For AlGa2N3 (P3m1), we look for the biaxial strain in the (0001) plane at which the mean nearest-neighbour distance comes to 1.9301 Å, allowing a deviation of 0.0008 Å. Each run uses PET-MAD-S 1.6 in UPET. Calculations are available only at the following settings: 0, +1, +2 and +3 %.

At 0 %, the first result is 1.9173 Å. Recall that stretching a crystal usually moves its atoms apart. The value so far being too low, the next run takes +2 %, and the result is 1.9304 Å. With this result inside the tolerance, the search ends after two runs. For exactly 1.9301 Å, interpolation between the runs gives about +1.95 %.